Among 13 indium-doped crystals, a change in volume per atom of 1.6 % (tolerance 0.1 %) is sought. Each candidate is calculated in turn with PBEsol using Quantum ESPRESSO 7.5.

Earlier calculations give the distance to the site's neighbours of each candidate:

| candidate | crystal structure | defect | mean distance to neighbours (Å) |
|---|---|---|---|
| Zn2Al3GaO8 | R-3m | In-doped, cell of 28 atoms | 2.0770 |
| MgGeAs2 | I-42d | In-doped, cell of 32 atoms | 2.6090 |
| MgCuO2 | P2_1/m | In-doped, cell of 32 atoms | 2.1228 |
| SiGe5 | P3m1 | In-doped, cell of 24 atoms | 2.5719 |
| Al2Ga4As3N3 | P3m1 | In-doped, cell of 36 atoms | 2.2844 |
| SrF2 | fluorite | In-doped, cell of 24 atoms | 2.4587 |
| AlCoO3 | R-3 | In-doped, cell of 40 atoms | 2.1115 |
| Si4GeC5 | P3m1 | In-doped, cell of 40 atoms | 2.1129 |
| VMn | CsCl type | In-doped, cell of 32 atoms | 2.5718 |
| WMoN2 | P3m1 | In-doped, cell of 32 atoms | 2.2665 |
| Ti3Al | P6_3/mmc | In-doped, cell of 24 atoms | 2.8818 |
| ZnSnO3 | R3c | In-doped, cell of 40 atoms | 2.0932 |
| CrO2 | P4_2/mnm | In-doped, cell of 24 atoms | 2.0885 |

Among indium-doped crystals, a larger distance to the site's neighbours mostly goes with a smaller change in volume per atom, according to earlier results. The search uses this. The first candidate is In-doped AlCoO3, with a calculated change in volume per atom of 2.7 %. The result exceeds the target. Next is a crystal with a larger distance to the site's neighbours, In-doped Al2Ga4As3N3 (2.2844 Å), which gives 1.2 %. Linear estimate: distance to the site's neighbours about 2.2383 Å. Nearest remaining candidate: In-doped WMoN2, at 2.2665 Å. Result: 1.3 %. This is too low, so the next candidate has a smaller distance to the site's neighbours: In-doped MgCuO2, with 2.1228 Å. It gives 0.6 %. With In-doped MgCuO2, the result went the wrong way, so the distance to the site's neighbours is not all that counts. The search goes on from here. Since the value is below the target, a candidate with a smaller distance to the site's neighbours follows: In-doped Si4GeC5, at 2.1129 Å. Result: 1.6 %. This crystal meets the criterion, so no further candidates are checked.